Target for AlPO4 (P2_1): a density of 2.14 g/cm³, within 0.01 g/cm³. I change the biaxial strain in the (010) plane and calculate each setting with PBE in VASP 6.6.1. Runs are possible at -3, -1.5, 0, +1.5 and +3 % and at no other setting.

Starting at 0 %, I get 2.08 g/cm³.

So far the result is too low. I know that stretching a crystal usually lowers its density, so the next setting to try was -1.5 %. It gave 2.14 g/cm³. Close enough to 2.14 g/cm³. Search done.